Target: a density of states near the Fermi level of 0.671 states/eV per atom, within 0.020 states/eV per atom. Candidates: 8 crystals that contain arsenic. Method: r2SCAN in GPAW 26.7.0, one calculation at a time. Before these calculations, the structures were relaxed with rev-vdW-DF2. For each candidate the mean atomic mass is available in advance:

| candidate | structure | mean atomic mass (u) |
|---|---|---|
| InAuAsCl | P3m1 | 105.54 |
| GaBAsN | P3m1 | 42.37 |
| WAs2 | I4/mmm | 111.23 |
| Ge2As2O5 | P-3m1 | 41.68 |
| TlAuAsCl | P3m1 | 127.93 |
| WAsI | P-6m2 | 128.55 |
| ScInAsI | P-6m2 | 90.40 |
| WAsBr | P-6m2 | 112.89 |

Earlier results for crystals that contain arsenic show a trend. Those with a higher mean atomic mass mostly have a higher density of states near the Fermi level. This guides the choice.

The search begins with GaBAsN, whose density of states near the Fermi level is 0.188 states/eV per atom. Since the result is too low, the next candidate has a higher mean atomic mass. This is WAs2, with 111.23 u. Its result: 0.666 states/eV per atom. This is the crystal that was sought.